For YScGaN3 (P3m1), I searched for the biaxial strain in the (0001) plane that gives a mean nearest-neighbour distance of 2.2349 Å within 0.0020 Å, using calculations with PET-OMat-S+D3(BJ) in UPET 0.3.1. I could only run the calculations at -1.5, -0.75, 0, +0.75 and +1.5 %.

My first run, at 0 %, gave 2.2447 Å. Because stretching a crystal usually moves its atoms apart, and my value was too high, I tried -1.5 % next and obtained 2.2263 Å.

Using the last two runs for a linear estimate, I expected the target at roughly -0.80 %. At -0.75 %, the closest setting I had, the result was 2.2355 Å. Because this result is within the tolerance of the target, I did not need any further runs.